Which of 9 crystals that contain selenium has a Debye temperature of 185 K? A deviation of up to 4 K is accepted. The Debye temperature is computed with rev-vdW-DF2 in VASP, for one crystal after another. For each candidate, the volume per atom is already known from earlier calculations. The table shows these values.

| candidate | volume per atom (Å³) |
|---|---|
| TiSe2 (Pa-3) | 20.809 |
| Sn3Te2Se (P-3m1) | 30.565 |
| Ge2SeS (P4/mmm) | 21.198 |
| HgGeSe (P3m1) | 25.695 |
| SnSe (NiAs type) | 27.678 |
| PbSe (NiAs type) | 29.712 |
| GeSe (NiAs type) | 22.949 |
| Pb4Te3Se (Pm-3m) | 33.374 |
| SnSe (rock salt) | 27.354 |

For crystals that contain selenium, earlier results show a trend. Where the volume per atom is larger, the Debye temperature is mostly lower. The choice of candidates follows this trend. The first calculation is for SnSe (rock salt). The Debye temperature is 247 K. This result is too high. The next candidate therefore has a larger volume per atom. It is Sn3Te2Se, with a volume per atom of 30.565 Å³. Its result is 225 K. The value is too high. Pb4Te3Se is calculated next, because its volume per atom of 33.374 Å³ is larger. The result is 183 K. The sought crystal has been found. No further candidates are checked.